This workflow searches 14 crystals of space group Pmmm for one whose bulk modulus equals 171 GPa to within 4 GPa, calculating candidates one after another with rigid-ion Morse in LAMMPS.

The table below lists the mean nearest-neighbour distance of each candidate, as known from earlier calculations.

| candidate | mean nearest-neighbour distance (Å) |
|---|---|
| Zr3GeO8 | 2.0084 |
| BaSrZrSnO6 | 2.2259 |
| BaSrZrTiO6 | 2.1619 |
| ZrSiGe2O8 | 1.8762 |
| ZrGeO4 | 1.9564 |
| TiSi2SnO8 | 1.8714 |
| ZrSiGeSnO8 | 1.9108 |
| TiGeO4 | 1.9125 |
| SiGeSn6O16 | 1.9426 |
| SiGeO4 | 1.8434 |
| GeSnO4 | 1.9356 |
| Ti2GeSnO8 | 1.9313 |
| Si2GeSnO8 | 1.8378 |
| TiSnO4 | 1.9839 |

In earlier results for crystals of space group Pmmm, crystals whose mean nearest-neighbour distance is larger mostly have a bulk modulus that is lower, which serves as a guide for the selection. The first calculation, for TiGeO4, yields 253 GPa. Since the result lies above the target, a crystal with a larger mean nearest-neighbour distance is taken next: BaSrZrTiO6, at 2.1619 Å, which gives 172 GPa. This crystal is therefore the one the search was looking for, and the search ends after two runs.